Which of the crystals that contain aluminium has the minimum direct gap we want

Which of these 14 crystals that contain aluminium has a minimum direct gap of 1.77 eV, within 0.09 eV? We'll check them one by one, using r2SCAN+D3(BJ)-ATM in the unnamed plane-wave code. First, the formation energy of each candidate. These come from earlier calculations.

```
candidate    structure  formation energy (eV/atom)
SrAlGaSe4       P4/nbm                       -1.35
Al2Ga2InN5        Imm2                       -0.92
AlGaCu2S4        I-42m                       -0.88
AlBPN            P-6m2                       -0.57
Ba2AlSbO6       P4/mmm                       -2.70
YSc2AlN4            Cm                       -1.85
Al2GaIn2N5         R3m                       -0.73
Al2InSbP2         P3m1                       -0.41
Al3AsP2           P3m1                       -0.68
La2YAl3O9        P-3m1                       -3.63
AlGaCu2O4        P-3m1                       -1.90
Sc2AlGaN4           Cm                       -1.47
Al2GaIn2Sb5        R3m                       -0.20
Al2AsP          Pmn2_1                       -0.67
```

Earlier results for crystals that contain aluminium show a pattern. Those with a higher formation energy mostly have a smaller minimum direct gap. We use that to pick the next candidate.

First candidate: AlBPN. Result: 0.74 eV. That's below the target. We go for a lower formation energy: Sc2AlGaN4, with -1.47 eV/atom. Result: 1.91 eV. Linear estimate: a formation energy of about -1.36 eV/atom. Closest remaining: SrAlGaSe4, at -1.35 eV/atom. Value: 2.62 eV. The result for SrAlGaSe4 moved away from the target. That goes against the rule of thumb. So the formation energy isn't all that counts. We keep going. Since the value is too high, the next candidate has a higher formation energy: Al2AsP with -0.67 eV/atom, giving 1.73 eV. So this is the crystal we were looking for.